The aim is to find the biaxial strain in the (10-10) plane at which InAgAu2Sn (P3m1) has a strain normal to the plane of 4.2 %, to within 0.4 %. Each run uses PBE in GPAW. Runs can be performed at -2.4, -1.2, +1.2 and +2.4 % and at no other settings.

A first calculation at +1.2 % yields −1.8 %. It is established that a crystal that is stretched in a plane usually gets thinner across it. With the value so far too low, the search continues at −2.4 %. The result is 4.4 %. With the target at 4.2 %, the result falls within the tolerance. The search therefore stops. Exactly 4.2 % would correspond, by interpolation, to about −2.28 %.